Suppose we want a crystal with a band gap of 0.892 eV, give or take 0.080 eV, among 9 crystals of space group P222. We calculate the band gap of the candidates one by one with r2SCAN, using VASP 6.6.1.

We do not need to calculate the mean atomic mass, because it is already known for all candidates, and the table lists it.

```
candidate     mean atomic mass (u)
Mg2Cd3Hg3Se8                101.21
ZrHfTiGeO8                   43.18
GaInCdSe4                    87.55
Mg2Cd3Hg3S8                  77.76
AlGa2InSb4                   96.04
GaInCdTe4                   115.34
AlInAu2Sb4                  127.85
GaInCdS4                     60.74
Mg2Cd3Hg3Te8                125.53
```

Among crystals of space group P222, earlier results show that the band gap is mostly smaller when the mean atomic mass is higher. This guided which candidate we tried.

Our first choice is GaInCdTe4, with a calculated band gap of 1.002 eV. Since we are above the target, we look for a higher mean atomic mass. For Mg2Cd3Hg3Te8 it is 125.53 u, and the result is 0.871 eV. This crystal is therefore the one we set out to find, with 0.892 eV as the target, and no further candidates needed checking.